Among 13 crystals of space group P-6m2, the search is for a crystal with a formation energy of −2.999 eV/atom, allowing 0.100 eV/atom. Each candidate's formation energy is computed in turn with MACE-MPA-0+D3(BJ) in MACE 0.3.16. Each candidate's mean nearest-neighbour distance is known from earlier work of this kind and is shown in the following table.

| candidate | mean nearest-neighbour distance (Å) |
|---|---|
| AlGaAg2O4 | 2.007 |
| Hf2SO | 2.372 |
| Sc2AlInO6 | 2.005 |
| Y5GaN6 | 2.250 |
| GaInSeS | 2.512 |
| GaInS2 | 2.440 |
| GaInSe2 | 2.555 |
| GaSe | 2.449 |
| NaLiS2 | 2.427 |
| GaInTe2 | 2.686 |
| Sc2ZnSnO6 | 2.024 |
| Lu2ScGaO6 | 2.035 |
| BaSrPt2O6 | 2.200 |

Among crystals of space group P-6m2, previous calculations indicate that a larger mean nearest-neighbour distance usually goes with a higher formation energy. This trend informs which candidate to examine next.

The first candidate is Y5GaN6, whose formation energy comes out as −1.459 eV/atom. Since the value is too high, the next candidate should have a smaller mean nearest-neighbour distance. AlGaAg2O4, with 2.007 Å, gives −1.772 eV/atom. The last result lies above the target, which points to a crystal with a smaller mean nearest-neighbour distance. Sc2AlInO6, at 2.005 Å, produces −3.029 eV/atom. The result identifies this crystal as the one sought, which concludes the search.